The aim is to find, among 12 films that contain antimony, one with a band gap of 0.80 eV (tolerance 0.07 eV). Each candidate is calculated in turn with r2SCAN in the unnamed plane-wave code.

Earlier calculations give the mean nearest-neighbour distance of each candidate:

```
candidate          crystal structure                     film  mean nearest-neighbour distance (Å)
InSb(110)                zinc blende                   13.9 Å                               2.8257
KSbO3(10-11)                     R-3                    9.1 Å                               2.0817
ZnSb(001)                       Pbca                    4.0 Å                               2.5151
Al2Ga3SbP4(11-20)                R3m                    5.9 Å                               2.3686
InBSbN(11-20)                    R3m                    3.6 Å                               1.7826
CaSb2(010)                    P2_1/m                    8.6 Å                               2.9983
Li9Bi2Sb(001)                   Immm                   21.0 Å                               2.7988
Al2SbP(11-20)                   P3m1                    6.1 Å                               2.4132
Al3Sb2(111)                        –  12 Å, Sb at the surface                               2.8513
Cu3SbSe4(100)                  I-42m                    5.6 Å                               2.4049
GaCdSbSe(11-20)                  R3m                   19.4 Å                               2.5502
Zr2Sb(100)                    I4/mmm                    4.1 Å                               2.9380
```

Among films that contain antimony, a larger mean nearest-neighbour distance has mostly gone with a smaller band gap in earlier results. The choice follows this.

For Al3Sb2(111), the first candidate, the result is 0.00 eV. Since the value is too low, we pick ZnSb(001) with its smaller mean nearest-neighbour distance (2.5151 Å) and obtain 1.02 eV. A straight line through the last two results puts the target at a mean nearest-neighbour distance of about 2.5876 Å. Closest among those left is GaCdSbSe(11-20) (2.5502 Å), which gives 1.05 eV. The result for GaCdSbSe(11-20) went against the expected trend, so factors besides the mean nearest-neighbour distance matter. The search goes on. Since the value is too high, we pick Li9Bi2Sb(001) with its larger mean nearest-neighbour distance (2.7988 Å) and obtain 0.99 eV. Above the target, hence InSb(110) next, whose mean nearest-neighbour distance of 2.8257 Å is larger. Result: 0.80 eV. The target, 0.80 eV, is met within tolerance, so the search ends with this crystal after five runs.